Calculations with MACE-MPA-0 in MACE were used to find the share of Ga replaced by Al at which Ga3BP3N (Amm2) has a Young's modulus of 99 GPa, within 2 GPa. The accessible settings are restricted to 0, 33.3, 66.7 and 100 %.

A first calculation at 66.7 % yielded 106 GPa.

The value was too high, but one run cannot show the direction. We therefore ran a second calculation at 0 % and obtained 92 GPa.

From the last two runs, a linear estimate puts the target at about 33 %. The run at the nearest setting, 33.3 %, yielded 100 GPa.

This lies within the tolerance of the target value. No further runs are needed.